Using r2SCAN in the unnamed plane-wave code, we calculate the mean nearest-neighbour distance of 13 crystals that contain vanadium one by one until one reaches 2.13 Å within 0.03 Å. For every candidate, we know the mean atomic mass in advance, as the table shows.

| candidate | structure | mean atomic mass (u) |
|---|---|---|
| TaV2 | cubic Laves | 94.28 |
| NbVSi2 | Pmmm | 50.00 |
| NbV5Ni2 | P-4m2 | 58.13 |
| VWSi4 | Cmmm | 57.85 |
| Nb2V2CN3 | P3m1 | 42.72 |
| Hf2TiVO8 | Cm | 48.65 |
| VMoGe3As | Cm | 73.28 |
| VWCN | P3m1 | 65.20 |
| HfTi2VO8 | Pmm2 | 37.76 |
| V2Fe2BiAs | P-4m2 | 82.91 |
| V3Mo | P4/mmm | 62.19 |
| VMoSi4 | C2/m | 43.21 |
| ZrVMo2 | P2/m | 83.52 |

Earlier results for crystals that contain vanadium show that those with a higher mean atomic mass mostly have a larger mean nearest-neighbour distance. This guides the choice of candidates.

1. Our first calculation, on V2Fe2BiAs, returns 2.44 Å.
2. The result exceeds the target. We therefore pick V3Mo, whose mean atomic mass is lower at 62.19 u, and obtain 2.62 Å.
3. The result for V3Mo moves away from the target, against the rule of thumb, so the mean atomic mass is not all that counts. The search goes on. Since the value lies above the target, we choose a lower mean atomic mass and calculate HfTi2VO8 (37.76 u), which gives 1.92 Å.
4. A linear estimate from the last two results suggests a mean atomic mass of about 45.09 u. Among those left, VMoSi4 is nearest, at 43.21 u. Its result is 2.56 Å.
5. A linear estimate from the last two results suggests a mean atomic mass of about 39.55 u. Among those left, Nb2V2CN3 is closest with 42.72 u. Its result is 2.12 Å.

The search therefore ends with this crystal after five runs.